Target: a density of 5.96 g/cm³, within 0.10 g/cm³. Candidates: 10 crystals that contain phosphorus. Method: rev-vdW-DF2 in Quantum ESPRESSO 7.5, one candidate at a time. For all candidates, the mean atomic mass is known in advance:

| candidate | structure | mean atomic mass (u) |
|---|---|---|
| PBr2 | P-1 | 64 |
| NaPO3 | R3m | 20 |
| AlSiPS | P3m1 | 30 |
| AlSb2PTe5 | P3m1 | 104 |
| B2PN | Pmm2 | 17 |
| InPO3 | R3m | 39 |
| SiSnP2 | R3m | 52 |
| Al3B3PN5 | Amm2 | 18 |
| InPS4 | I222 | 46 |
| Fe2AsPSe6 | Cm | 69 |

For crystals that contain phosphorus, earlier results link the two properties. Those with a higher mean atomic mass mostly have a higher density. The next candidate is chosen on this basis.

1. First candidate: InPS4. Result: 2.97 g/cm³.
2. Too low. We pick a candidate with a higher mean atomic mass, AlSb2PTe5 (104 u). The result is 6.02 g/cm³.

This is the crystal the search looked for.